Which of 13 crystals that contain strontium has a longitudinal speed of sound of 6.659 km/s, within 0.100 km/s? The longitudinal speed of sound is calculated with PET-MAD-S 1.6 in UPET 0.3.1, one candidate at a time.

The following table gives the mean atomic mass of each candidate, known before the search.

```
candidate           structure  mean atomic mass (u)
Ba2SrS3                  Immm                    76
SrTiO3       cubic perovskite                    37
Sr3V2O8                  R-3m                    38
SrZrO3       cubic perovskite                    45
Sr4Al3InSn4              P3m1                    85
Sr2AuPd3Ge4              C222                    98
BaSrSi4                C222_1                    56
BaSrCl4                P4/mmm                    61
BaSr3S4                 Pm-3m                    66
SrLaAuSi3                Amm2                    85
SrW2O6                   C2/m                    61
SrMoO3       cubic perovskite                    46
SrHfO3       cubic perovskite                    63
```

For crystals that contain strontium, earlier results link a higher mean atomic mass to a lower longitudinal speed of sound in most cases. Candidates are chosen with this in mind.

Run 1: SrTiO3, with a longitudinal speed of sound of 8.017 km/s. This is too high, so the next candidate has a higher mean atomic mass: BaSrSi4, with 56 u. It gives 5.025 km/s. By a linear estimate, the target corresponds to a mean atomic mass of about 46 u. Among the remaining crystals, SrMoO3 at 46 u is closest. It gives 6.697 km/s. The search ends with this crystal.